We determine, through calculations with PBEsol in GPAW, the pressure at which the volume per atom of CoSi2 (fluorite) equals 12.464 Å³ within 0.020 Å³. Because the runs could be performed only at 0, 2, 4 and 6 GPa, the search for the wanted value is restricted to these settings.

A first calculation at 0 GPa gives 12.598 Å³.

The value so far was too high. Because pressure lowers the volume per atom, the next run used 2 GPa, which gave 12.472 Å³.

The result falls within the tolerance, which ends the search after two runs.